## Finding a crystal with a chosen band gap among crystals that contain tin

We look for a crystal among 8 crystals that contain tin whose band gap is 3.20 eV, to within 0.07 eV. Each candidate is calculated in turn with HSE06@PBE, using GPAW. These calculations start from structures that had previously been relaxed with r2SCAN.

The following table lists the candidates together with their known mean atomic mass.

\begin{tabular}{lr}
\hline
candidate & mean atomic mass (u) \\
\hline
BaSnF6 (R-3) & 46 \\
CdSi2SnO6 (C2/c) & 38 \\
SiGe2SnO8 (C2/c) & 35 \\
Si4GeSn (Imm2) & 51 \\
MgSnO2 (P2\_1/m) & 44 \\
Ge5SnN8 (Pm) & 42 \\
SnSeS (I2\_12\_12\_1) & 77 \\
SrSn2PbO6 (P4/mmm) & 63 \\
\hline
\end{tabular}

Earlier results for crystals that contain tin show that those with a higher mean atomic mass mostly have a smaller band gap. This guides the choice of the next candidate.

1. Starting with BaSnF6, we obtain a band gap of 7.74 eV.
2. This is too high, so a crystal with a higher mean atomic mass is next: SnSeS, whose mean atomic mass is 77 u. It gives 2.46 eV.
3. The result lies below the target. We therefore move to a lower mean atomic mass and calculate SrSn2PbO6 (63 u), which yields 3.18 eV.

This crystal therefore meets the requirement, which completes the search.